For AgGaS2 (I-42d), which biaxial strain in the (110) plane gives a density of 4.882 g/cm³? A result within 0.008 g/cm³ counts. We find out with PBEsol in VASP. Keep the available settings in mind. They are -1.6, -0.8, 0, +0.8 and +1.6 %, and nothing in between.

The first try is at 0 %, and it gives 4.795 g/cm³. The last value was too low. Since stretching a crystal usually lowers its density, the right move is toward −1.6 %. The result there is 4.878 g/cm³. That falls within the tolerance. We are done after two runs.